We look for the pressure at which SiGe2SnO8 (Imm2) has a minimum direct gap of 2.356 eV, within 0.030 eV. The runs use PBEsol in VASP 6.6.1. Before these calculations, the structures were relaxed with r2SCAN. Admissible settings: 0, 4, 8 and 12 GPa. No intermediate values can be computed.

A first calculation at 8 GPa returns 2.198 eV. Too low. To find the direction, a second run follows at 0 GPa, with the result 1.843 eV. A line through the last two points meets the target at about 11.6 GPa. The run at 12 GPa, the nearest setting, yields 2.366 eV. The tolerance is met, so no further run is needed.